The longitudinal speed of sound of LaPb3 (Cu3Au type) is to be brought to 3.14 km/s, within 0.03 km/s, by a suitable choice of pressure. The calculations use PBEsol in VASP. Only the settings 0, 2, 4 and 8 GPa are available for runs.

Starting at 0 GPa, the calculation gives 2.83 km/s.

A result below the target from the first run, made at an extreme setting, leaves only one side of the range to explore. The search therefore moves to 4 GPa, where the value is 3.15 km/s.

This meets the target of 3.14 km/s within the tolerance, and no further runs are needed.